I looked among 9 crystals that contain nickel for a maximum zone-centre phonon frequency without LO shift of 194 cm⁻¹, within 9 cm⁻¹. The maximum zone-centre phonon frequency without LO shift was calculated for one candidate after another, with SevenNet-0 in SevenNet 0.13.0.

Values of the mean nearest-neighbour distance from earlier calculations are available for all candidates. They are listed here.

| candidate | structure | mean nearest-neighbour distance (Å) |
|---|---|---|
| Ni2AuSi | Heusler | 2.55 |
| MnFe2NiPt2 | P4/mmm | 2.58 |
| Ni4Ag5Sn3 | P3m1 | 2.66 |
| Hf2TaNi2Si3 | Cm | 2.43 |
| CoNi8 | I4/mmm | 2.48 |
| Ni3RuSi4 | Pm | 2.34 |
| NiIrSi2 | Pmm2 | 2.38 |
| ThNi2H2 | P6/mmm | 1.91 |
| CoNi | P4/mmm | 2.46 |

I relied on a trend seen in earlier results for crystals that contain nickel: where the mean nearest-neighbour distance is larger, the maximum zone-centre phonon frequency without LO shift mostly falls.

1. For the first candidate, Ni3RuSi4, the maximum zone-centre phonon frequency without LO shift is 387 cm⁻¹.
2. The result lies above the target, so the next candidate was MnFe2NiPt2, with a larger mean nearest-neighbour distance of 2.58 Å. Its result is 324 cm⁻¹.
3. Too high, so I looked for a larger mean nearest-neighbour distance and took Ni4Ag5Sn3 (2.66 Å). The result is 186 cm⁻¹.

This is the crystal sought, with a value that matches 194 cm⁻¹ within the tolerance.